**Finding the biaxial strain in the (100) plane that gives Si3Ge3N8 (Pm) a chosen mean nearest-neighbour distance**

At which biaxial strain in the (100) plane does the mean nearest-neighbour distance of Si3Ge3N8 (Pm) reach 1.753 Å, within 0.001 Å? We answer this with PET-MAD-S 1.6 calculations in UPET. The setting must come from the list -0.75, 0, +0.75 and +1.5 %, as these are the only values at which a run is possible.

We begin at +0.75 % and obtain 1.762 Å. So far the value is too high. Given that stretching a crystal usually moves its atoms apart, the search turns to 0 %, where the calculation yields 1.758 Å. A straight line through the two latest runs meets the target near -0.94 %. The closest setting on offer is -0.75 %. It returns 1.754 Å. This lies within the tolerance, and the search ends after three runs.

For reference, the next table gathers all of these runs in the sequence in which they were performed.

| strain (%) | mean nearest-neighbour distance (Å) |
|---|---|
| 0.75 | 1.762 |
| 0 | 1.758 |
| -0.75 | 1.754 |